The aim is to find, among 11 crystals with the Heusler structure, a crystal whose density is 11.260 g/cm³ within 0.300 g/cm³. We use EAM in LAMMPS and calculate one candidate at a time.

The mean atomic mass is already known for every candidate and is listed below.

```
candidate  mean atomic mass (u)
CuAgPt2                     140
AlCu2Pt                      87
FeNi2Pt                      92
CoW2Mo                      131
AlNi2W                       82
TaWMo2                      139
AlFeCo2                      50
AlCoAg2                      75
FeCoNi2                      58
CoAg2Pb                     120
AlCu2Au                      88
```

Earlier work on crystals with the Heusler structure shows that their densities mostly grow with their mean atomic masses, so the mean atomic mass of a candidate is a fair guide to its density.

The search begins with FeCoNi2. Its calculated density is 8.534 g/cm³.

Too low, so we pick a higher mean atomic mass. For AlCu2Pt, with 87 u, we get 11.318 g/cm³.

This crystal is the one we were looking for.